## Target transverse speed of sound among crystals that contain lithium

The 9 crystals that contain lithium are searched for a transverse speed of sound of 3.42 km/s, within 0.09 km/s, by calculating one candidate at a time with MACE-MPA-0 in MACE.

The candidates, with their known mean atomic mass:

| candidate | structure | mean atomic mass (u) |
|---|---|---|
| Li6I3N | P-3m1 | 43.63 |
| Ca2LiReO6 | Fm-3m | 36.93 |
| Li4Cu2GeSb | P-4m2 | 43.66 |
| Li2ScAsS4 | C2/m | 32.75 |
| Li8SiGeO8 | Amm2 | 15.79 |
| Li3Al2GaO6 | P31m | 20.04 |
| NaLiTa2Se6 | Cmmm | 86.57 |
| Li3Al2GaO6 | C2/m | 20.04 |
| Li2TaNbO6 | R3 | 38.37 |

Earlier results for crystals that contain lithium show that a higher mean atomic mass mostly goes with a lower transverse speed of sound. This guides the choice among the candidates. Ca2LiReO6 comes first and gives 2.87 km/s. Since the value is too low, the search moves to a lower mean atomic mass: Li3Al2GaO6 (P31m) (20.04 u), giving 3.90 km/s. By a straight line through the last two results, the target lies at a mean atomic mass of about 27.91 u. Li2ScAsS4 (32.75 u) is nearest and yields 3.44 km/s. The result is within the tolerance, and this crystal is the one sought.